Among 14 tantalum vacancies, one with a defect formation energy of 1.491 eV (tolerance 0.200 eV) is sought. Candidates are calculated one after the other with MACE-MPA-0 in MACE.

Earlier calculations provide the outward shift of the neighbours for every candidate, as summarised below.

| candidate | crystal structure | defect | mean outward shift of neighbours (Å) |
|---|---|---|---|
| TaSi2 | P6_422 | Ta vacancy, cell of 26 atoms | -0.05 |
| TiTaNb2C4 | P2/m | Ta vacancy, cell of 31 atoms | 0.06 |
| TaW | Cmmm | Ta vacancy, cell of 31 atoms | -0.04 |
| TiTaSi2 | Immm | Ta vacancy, +1% biaxial strain in the (010) plane, cell of 31 atoms | -0.11 |
| TiTaAl6 | Cmmm | Ta vacancy, cell of 31 atoms | -0.03 |
| TaWN2 | Pmm2 | Ta vacancy (site 1 of 2), cell of 23 atoms | 0.04 |
| NaLiTa2O6 | R3 | Ta vacancy (site 1 of 2), cell of 39 atoms | 0.28 |
| Ta3Ni2Si | Fd-3m | Ta vacancy, cell of 23 atoms | -0.03 |
| HfTa3C4 | Pm-3m | Ta vacancy, cell of 31 atoms | 0.06 |
| Ta3Al5 | P4/mmm | Ta vacancy (site 1 of 3), cell of 31 atoms | -0.03 |
| ZrTa5C6 | P-3m1 | Ta vacancy (site 1 of 3), cell of 35 atoms | 0.07 |
| Ta2W | P4/mmm | Ta vacancy (next to 8 W), cell of 23 atoms | -0.02 |
| Ta2WMoC4 | Amm2 | Ta vacancy (site 1 of 2), cell of 23 atoms | 0.09 |
| TaNb3C4 | P-6m2 | Ta vacancy, cell of 31 atoms | 0.10 |

Earlier results for tantalum vacancies show that those with a larger outward shift of the neighbours mostly have a higher defect formation energy. This guides the choice of the next candidate.

A first calculation, for the Ta vacancy in TaNb3C4, yields 4.528 eV.

This is too high, so a crystal with a smaller outward shift of the neighbours is next: the Ta vacancy in TaWN2, whose outward shift of the neighbours is 0.04 Å. It gives 1.476 eV.

The search is complete after two runs, with this crystal as the result.